## A crystal with a chosen electron affinity among films that contain zinc

The question is which of 8 films that contain zinc reaches an electron affinity of 2.610 eV, within 0.030 eV. Each candidate is calculated in turn, with RPBE in SIESTA 5.4.2. These calculations start from structures relaxed with another method, PBE.

Earlier calculations give the band gap of each candidate. The table lists them.

```
candidate           crystal structure   film  band gap (eV)
La2ZnP2Te(11-20)                P-6m2  4.6 Å            1.3
ZnSiN2(11-20)                    P3m1  4.6 Å            1.2
Mg2ZnHgTe4(11-20)                 R3m  6.9 Å            1.9
Zn5Se2S3(11-20)                   R3m  3.9 Å            3.4
MgZn4Te5(11-20)                   R3m  8.8 Å            2.2
Mg2Zn2HgTe5(11-20)                R3m  9.1 Å            1.9
Mg2ZnCdS4(11-20)                 P3m1  6.0 Å            2.9
ZnS(11-20)                     P6_3mc  3.8 Å            3.6
```

Earlier data on films that contain zinc: band gap and electron affinity mostly move in opposite directions. So a larger band gap points to a smaller electron affinity. This guides the selection.

The search starts with Mg2Zn2HgTe5(11-20). Result: 3.505 eV. The last result is too high, so the search moves to a larger band gap. Zn5Se2S3(11-20) (3.4 eV) gives 2.706 eV. A linear estimate places the target near a band gap of 3.6 eV. The next candidate is ZnS(11-20) (3.6 eV), the closest of those remaining, with a result of 2.627 eV. This crystal meets the target. The search is complete.